Setting the density of Pd4Se3S5 (R3) by biaxial strain in the (0001) plane

Target: a density of 6.358 g/cm³ for Pd4Se3S5 (R3), tolerance 0.009 g/cm³. Variable: biaxial strain in the (0001) plane. Calculations: PBEsol in GPAW. The set of permitted settings is -1.6, -0.8, 0, +0.8 and +1.6 %. Runs outside this set are not possible.

At 0 %, the first result is 6.402 g/cm³. Status: too high. Because stretching a crystal usually lowers its density, the search moves to +0.8 %, which yields 6.358 g/cm³. The result meets the target of 6.358 g/cm³ within tolerance. The search ends after two runs.